Biaxial strain in the (0001) plane required for a given volume per atom in AlGa3InSb5 (R3m)

The aim is the biaxial strain in the (0001) plane giving AlGa3InSb5 (R3m) a volume per atom of 30.43 Å³, within 0.09 Å³, found by PBE calculations in VASP. The runs are restricted to -2, -1, 0, +1 and +2 %.

The first run, at 0 %, gives 31.35 Å³.

With the current value too high, the search moves to -2 %, because stretching a crystal usually gives it more volume. This setting gives 30.41 Å³. The target of 30.43 Å³ is thus met within the tolerance.